Search among crystals of space group I4/mmm for a chosen density of states near the Fermi level

Which of 12 crystals of space group I4/mmm has a density of states near the Fermi level of 0.524 states/eV per atom, within 0.020 states/eV per atom? The density of states near the Fermi level is calculated for one candidate at a time with PBE+rVV10L in VASP. PBEsol was used for the preceding structure relaxation. The mean atomic mass is available for all candidates before the search. The list follows.

```
candidate  mean atomic mass (u)
WAs2                     111.23
Hf4Sb4C                  134.78
WSi2                      80.00
In                       114.82
LaRu2P2                   80.60
MoGe2                     80.40
Sn                       118.71
WGe2                     109.70
LaC2                      54.31
Ag                       107.87
VIr3                     156.90
YNi2Si2                   52.49
```

Within crystals of space group I4/mmm, the density of states near the Fermi level is mostly higher where the mean atomic mass is higher. Earlier results show this trend. It guides which candidate comes next.

1. The first candidate is LaRu2P2. Its density of states near the Fermi level comes out at 0.495 states/eV per atom.
2. This is too low. A crystal with a higher mean atomic mass is next: Ag, with 107.87 u. It gives 0.269 states/eV per atom.
3. The result for Ag moved away from the target, against the rule of thumb. The mean atomic mass is not all that counts. Since the value is too low, Hf4Sb4C is tried next because of its higher mean atomic mass of 134.78 u. Its result is 0.884 states/eV per atom.
4. A straight line through the last two results puts the target at a mean atomic mass of about 119.03 u. Of the candidates left, Sn comes nearest, with 118.71 u. It gives 0.519 states/eV per atom.

The search ends with this crystal, after four runs. Its result is within the tolerance.